Among 11 crystals that contain carbon, a crystal with an elastic constant C33 of 439.10 GPa, within 20.00 GPa, is sought. Each elastic constant C33 comes from a PBE calculation in GPAW, done one candidate after another. From earlier calculations, the volume per atom is known for every candidate:

| candidate | volume per atom (Å³) |
|---|---|
| HfTiC2 (P4/mmm) | 11.53 |
| ZrHfC2 (P4/mmm) | 12.81 |
| Si3GeC4 (P3m1) | 10.99 |
| ScZnInC2 (P-4m2) | 15.61 |
| TiWC (P3m1) | 12.63 |
| Ta2VC3 (P-3m1) | 10.55 |
| Al2CS (R3m) | 15.75 |
| SiC2 (P3m1) | 9.05 |
| GeSiC2 (P6_3mc) | 11.42 |
| SiPbC2 (P3m1) | 14.41 |
| HfTaC2 (P4/mmm) | 11.85 |

The choice is guided by earlier results for crystals that contain carbon: those with a larger volume per atom mostly have a lower elastic constant C33.

The first candidate is HfTaC2, with an elastic constant C33 of 641.76 GPa. ScZnInC2 follows, as its volume per atom of 15.61 Å³ is larger and the last result was too high. The result is 195.54 GPa. Using a straight line through the last two results, the target volume per atom is about 13.56 Å³. Among the remaining candidates ZrHfC2 is closest, at 12.81 Å³, and yields 490.44 GPa. Too high. Next comes SiPbC2, whose volume per atom is larger at 14.41 Å³, and it gives 346.52 GPa. Across four runs, the search did not find the wanted crystal. Going by the results and the guiding rule, its volume per atom ought to be between 12.81 Å³ and 14.41 Å³. None of the untried candidates is in that range. The closest result came from ZrHfC2, at 490.44 GPa.